**Finding the pressure that gives Co3RuSi8 (Cmmm) a chosen volume per atom**

For Co3RuSi8 (Cmmm), we look for the pressure that gives a volume per atom of 12.78 Å³, to within 0.04 Å³. Each run is a PET-OMat-S calculation in UPET 0.3.1. We can carry out runs at 0, 2.5, 5 and 10 GPa and at no other settings.

We begin at 5 GPa and obtain 13.13 Å³.

So far the value is too high. Physics gives a clear hint here: pressure lowers the volume per atom. Following that hint, we move to 10 GPa and obtain 12.78 Å³.

That is close enough to the target of 12.78 Å³, so we stop.